Searching crystals that contain copper for a target mean nearest-neighbour distance

We search 10 crystals that contain copper for one with a mean nearest-neighbour distance of 1.68 Å, within 0.04 Å, and calculate each candidate in turn with PBE in VASP.

The known mean atomic mass of every candidate appears in the following table.

```
candidate	structure	mean atomic mass (u)
FeCu2H6	Fm-3m	21.00
CuRh	Cm	83.23
ZnCuSi	P-62m	52.34
Co2Cu2N	P4/mmm	51.79
Cu2Pt	C2/m	107.39
CsCuH4SO5	Cm	26.05
Al2Cu3Ag3	Pmm2	71.03
RbAlCuN2	P-4m2	40.80
CoCu5Ag2	P3m1	74.05
MnZnAlCu	P4mm	52.71
```

Among crystals that contain copper, a higher mean atomic mass mostly goes with a larger mean nearest-neighbour distance, according to earlier results. This guides which candidate we try.

We begin with Cu2Pt and obtain a mean nearest-neighbour distance of 2.58 Å. We need a lower result, so we take MnZnAlCu, with a lower mean atomic mass of 52.71 u. The calculation gives 2.60 Å. MnZnAlCu moves the result away from the target, which shows the limits of the mean atomic mass as a guide. Since the value is too high, we try FeCu2H6, which has a lower mean atomic mass (21.00 u). It gives 1.70 Å. That makes this crystal the one we want, and we stop here.